Using HSE06 in VASP 6.6.1, we calculate the minimum direct gap of 12 crystals that contain aluminium one by one until a value of 1.2 eV, within 0.1 eV, is found. The geometries entering these calculations had been relaxed with r2SCAN+D3(BJ).

The mean atomic mass, known beforehand for all candidates, is given in the table below.

\begin{tabular}{lr}
\hline
candidate & mean atomic mass (u) \\
\hline
AlB3N4 (Pmm2) & 14 \\
MgAl2H8 (P-3m1) & 8 \\
ScAlTe3 (P3m1) & 91 \\
Al2TeSe (P-6m2) & 65 \\
Al3B5N8 (Amm2) & 15 \\
AlB3P4 (Pmm2) & 23 \\
AlGa2N3 (P-3m1) & 35 \\
AlB2N3 (R32) & 15 \\
Al2GaB3N6 (P-6m2) & 20 \\
Al4Se3S (P3m1) & 47 \\
Al4TeSeS2 (P3m1) & 47 \\
AlB3N4 (P-6m2) & 14 \\
\hline
\end{tabular}

Earlier results for crystals that contain aluminium show that those with a higher mean atomic mass mostly have a smaller minimum direct gap. This guides the choice of candidates. The calculation begins with AlB3N4 (P-6m2) and yields 3.8 eV. Being above the target, the result calls for a higher mean atomic mass. The next candidate, Al2TeSe at 65 u, gives 1.9 eV. Linear estimation from the last two results points to a mean atomic mass of about 84 u. We take ScAlTe3, whose mean atomic mass of 91 u is the closest available, and obtain 1.2 eV. This matches the target of 1.2 eV, so the search ends with this crystal.